### Si2N2O (Cmc2_1): setting lattice parameter b by share of Si replaced by Ge

Si2N2O (Cmc2_1): the share of Si replaced by Ge that gives a lattice parameter b of 5.7840 Å within 0.0100 Å is sought. Each run uses PBEsol in the unnamed code. Only 0, 25, 50, 75 and 100 % are open for calculation.

Run 1: 50 %, result 5.6449 Å. Too low, and the direction is not yet known. Second run at 100 %: 5.7845 Å.

That meets the target of 5.7840 Å within tolerance. Search closed after two runs. Interpolated setting for exactly 5.7840 Å: about 99.8 %.